Among 9 crystals of four elements, we are looking for one whose formation energy is -1.06 eV/atom, to within 0.08 eV/atom. Each candidate is calculated in turn with LDA in the unnamed plane-wave code.

The table below gives the volume per atom for each candidate, taken from earlier calculations.

```
candidate   structure  volume per atom (Å³)
CoIr2RuSi8       P2/m                14.182
SrTiSeO2         Pmm2                16.675
Sr3ZnFe2O6     P4/mmm                12.460
Ga2In2Sb3P       Cmm2                28.226
LiMoPO5          Pnma                10.754
TaMoSe2S2        P3m1                18.808
CsTiSeS          Pmm2                31.101
HfTiTaN3        P-3m1                10.179
EuTi2PbO6       I-42m                11.467
```

For crystals of four elements, earlier results point to a simple trend: the volume per atom and the formation energy tend to rise together, so a larger volume per atom mostly means a higher formation energy. That trend guides our choice.

Starting with SrTiSeO2, we find a formation energy of -2.59 eV/atom.

We are too low, which points to a crystal with a larger volume per atom. With 31.101 Å³, CsTiSeS fits, and it gives -1.07 eV/atom.

With that, this crystal meets the target of -1.06 eV/atom, and no further candidates need checking.